The task is to find a crystal with a band gap of 1.4 eV, within 0.1 eV, among 13 crystals that contain indium. The band gap of each candidate is computed separately with r2SCAN in VASP 6.6.1. The table lists the known mean atomic mass of every candidate.

| candidate | structure | mean atomic mass (u) |
|---|---|---|
| InPbTe2 | P4/mmm | 144.31 |
| GaInSbAs | R3m | 95.31 |
| ScInAg2S4 | P222_1 | 62.97 |
| AlIn3AsP3 | Cm | 67.41 |
| La3Zr3In2C2 | P-4m2 | 94.41 |
| Ga3In3As5P | Pmm2 | 79.93 |
| ZnIn2TeSe3 | Cm | 94.22 |
| AlIn7As8 | P-42m | 89.38 |
| Ga2InN3 | R3 | 49.38 |
| Al3InAs4 | P2/m | 61.93 |
| Ga2InBP4 | P3m1 | 48.62 |
| AlInO3 | R-3 | 37.96 |
| AlIn3As2N2 | C2 | 68.66 |

Among crystals that contain indium, a higher mean atomic mass mostly goes with a smaller band gap, according to earlier results. The search uses this rule. We begin with ScInAg2S4 and obtain 1.7 eV. This result is too high. A crystal with a higher mean atomic mass is tried next. That is AlIn3As2N2, with a mean atomic mass of 68.66 u. It gives 0.2 eV. The result falls short of the target. We therefore choose AlIn3AsP3, whose mean atomic mass is lower (67.41 u), and obtain 1.4 eV. The result meets the target of 1.4 eV, so this is the crystal that was looked for.